# A target volume per atom for Y2Si2O7 (P2_1/c) and the biaxial strain in the (001) plane that yields it

The task is to find the biaxial strain in the (001) plane at which Y2Si2O7 (P2_1/c) has a volume per atom of 12.994 Å³. A deviation of 0.020 Å³ is allowed. Each run uses PET-OMat-S in UPET. Settings in between cannot be run. The allowed settings are -2.25, -1.5, -0.75 and 0 %.

The first run is at 0 %. It gives 13.195 Å³.

The last result was too high. The next step follows from the fact that stretching a crystal usually gives it more volume. We therefore try -0.75 %. The run gives 13.096 Å³.

The last two runs give a linear estimate of about -1.52 %. The nearest available setting is -1.5 %. There we get 12.992 Å³.

This value is close enough to the target. No further runs are needed.